Which of the crystals of space group R3m has the wanted minimum optical phonon frequency

The task is to find, among 8 crystals of space group R3m, one whose minimum optical phonon frequency is 33.62 cm⁻¹ to within 0.90 cm⁻¹. Each candidate is calculated separately with revPBE+D3(BJ) in VASP 6.6.1.

The following table gives the known mean atomic mass for each candidate.

```
candidate,mean atomic mass (u)
AlAgSeS,61
ZnHgTeS,106
NaAlSeS,40
Al2TeSe,65
MgSnN2,43
In2TeSe,109
ZnCdTeSe,96
AlCuSeS,50
```

For crystals of space group R3m, earlier results show that mean atomic mass and minimum optical phonon frequency mostly move in opposite directions: a higher mean atomic mass usually means a lower minimum optical phonon frequency. The choice follows from this.

First, Al2TeSe is calculated. The result is 55.26 cm⁻¹.

This is too high, so the next candidate should have a higher mean atomic mass: ZnCdTeSe, with 96 u. It gives 33.57 cm⁻¹.

Since this result lies within the tolerance, this crystal is the one sought.